Which of the crystals that contain arsenic has the maximum zone-centre phonon frequency without LO shift we want

Which of these 13 crystals that contain arsenic has a maximum zone-centre phonon frequency without LO shift of 275 cm⁻¹, within 8 cm⁻¹? We find out by calculating maximum zone-centre phonon frequency without LO shift for one candidate after another with PBE in SIESTA 5.4.2.

Earlier calculations give us the mean nearest-neighbour distance for each candidate, listed here:

```
candidate,structure,mean nearest-neighbour distance (Å)
InNi6As,P4/mmm,2.5374
LaRu2As2,I4/mmm,2.6372
Al2SbAs,P-4m2,2.5729
BaRu2As2,I4/mmm,2.6675
Zr4As4C,I4/mmm,2.5339
CaZn2As2,P-3m1,2.6359
In2BSb2As,P3m1,2.5008
Na3As,P6_3/mmc,2.9719
Al3Sb2As,P3m1,2.5994
K2CuAs,Cmcm,2.8831
Li5As,R32,2.7785
Ga3In3SbAs5,Pm,2.5888
InAs,zinc blende,2.6934
```

Looking at earlier results for crystals that contain arsenic, we see that a larger mean nearest-neighbour distance usually comes with a lower maximum zone-centre phonon frequency without LO shift. That tells us where to look.

We begin with Na3As and get a maximum zone-centre phonon frequency without LO shift of 215 cm⁻¹. This is too low. A crystal with a smaller mean nearest-neighbour distance is next. This is K2CuAs, with a mean nearest-neighbour distance of 2.8831 Å. It gives 273 cm⁻¹. This one meets the target of 275 cm⁻¹ within the tolerance, which makes it the crystal we were after.